At which pressure does the change in volume per atom of Lu2Si2O7 (C2/m) come to -6.867 %, within 0.300 %? I used r2SCAN+rVV10 calculations in the unnamed plane-wave code to find out. Calculations are possible at 4, 8, 12 and 16 GPa only, and at no other setting.

At 4 GPa, the first run gives -2.445 %. At the extreme setting used first, the result was too high. I therefore turned to the remaining side and ran 12 GPa, which gives -7.061 %. With this result the search is finished, after two runs in total.